Search among crystals of three elements for a target volume per atom

To identify which of 12 crystals of three elements reaches a volume per atom of 23.6 Å³, within 0.5 Å³, the candidates are calculated in turn with PBE+U in VASP. Values of the mean atomic mass are known for all candidates and are summarised below.

| candidate | structure | mean atomic mass (u) |
|---|---|---|
| CrP2O7 | P2_1 | 22.6 |
| VTl5O4 | Pmn2_1 | 113.7 |
| InFeF4 | C2/c | 41.1 |
| Eu2Mn5Al12 | R-3m | 47.5 |
| Mg3CrO5 | P4/nmm | 22.8 |
| Na4CrF7 | F-43m | 23.1 |
| Cr2Si2O7 | C2/m | 24.7 |
| Ta2CrO7 | Cm | 52.6 |
| Na3MnO3 | P2_1/c | 24.6 |
| V2Ag4O7 | P-3m1 | 49.6 |
| GdNi4Si2 | P4_2/mnm | 64.0 |
| EuRhGe | P2_13 | 109.2 |

Earlier results for crystals of three elements indicate that a higher mean atomic mass mostly comes with a larger volume per atom, and the candidates are chosen with this in mind.

Na4CrF7 is calculated first and yields 17.3 Å³. Too low a value is obtained, so the search moves to a higher mean atomic mass. For GdNi4Si2, with 64.0 u, the result is 13.6 Å³. The value obtained for GdNi4Si2 does not follow the expected tendency and moves away from the target. The mean atomic mass alone is thus not decisive, and the search proceeds. As the value is too low, VTl5O4 is calculated next, its mean atomic mass being higher at 113.7 u. The result is 25.8 Å³. Linear estimation from the last two results gives a mean atomic mass of about 104.7 u. The nearest remaining candidate, EuRhGe (109.2 u), is calculated and gives 23.9 Å³. The target is met by this crystal, so no further candidates are examined.